Among 9 crystals that contain gallium, one with an effective hole mass of 0.242 mₑ is sought, within 0.010 mₑ. The candidates are calculated one by one with PBE+D3(BJ) in VASP 6.6.1. Each candidate has a known band gap from previous calculations. The table shows these values.

| candidate | band gap (eV) |
|---|---|
| AlGa3Te2Se2 (Cm) | 0.5 |
| Ga6In2Te3Se5 (P3m1) | 0.3 |
| Ga4Se3S (Cm) | 1.0 |
| AlGaTl2Se3S (P3m1) | 0.3 |
| Al2GaBN4 (Amm2) | 1.8 |
| Ga6Te2Se3S (Cm) | 0.6 |
| Ga7InS8 (P3m1) | 1.3 |
| Al3Ga2InSe4S2 (Cm) | 1.3 |
| Al2Ga2In4Se5S3 (Pm) | 0.9 |

The choice of candidate relies on earlier results for crystals that contain gallium. In those results, the effective hole mass is mostly larger where the band gap is larger.

Candidate one is Ga7InS8. Its calculated effective hole mass is 0.395 mₑ. The last result is too high. A smaller band gap should help, so Ga4Se3S (1.0 eV) is calculated. It gives 0.261 mₑ. By a straight line through the last two results, the target lies near a band gap of 1.0 eV. The next candidate is Al2Ga2In4Se5S3, with 0.9 eV. It gives 0.274 mₑ. This goes against the rule of thumb. Al2Ga2In4Se5S3 moved the result away from the target. Factors other than the band gap play a part. Since the result is too high, the next candidate has a smaller band gap. I chose Ga6Te2Se3S (0.6 eV), which gives 0.239 mₑ. This matches the target of 0.242 mₑ within the tolerance. The search ends with this crystal.